Search over strain along [111] under uniaxial stress for a chosen volume per atom of KH (rock salt)

Goal: a volume per atom of 21.761 Å³ for KH (rock salt), within 0.020 Å³, by adjusting the strain along [111] under uniaxial stress. All runs use PBEsol in VASP. The available settings are -2, -1, 0, +1 and +2 %. I cannot run the calculation at any other value.

I start at +1 %, which gives 22.123 Å³. At this point the result was too high. It is known that stretching a crystal usually gives it more volume, so the next run used −1 % and gave 21.878 Å³. The straight line through the last two results crosses the target at about −2.0 %. At the nearest setting, −2 %, I get 21.766 Å³. That is within the tolerance, so the search stops here.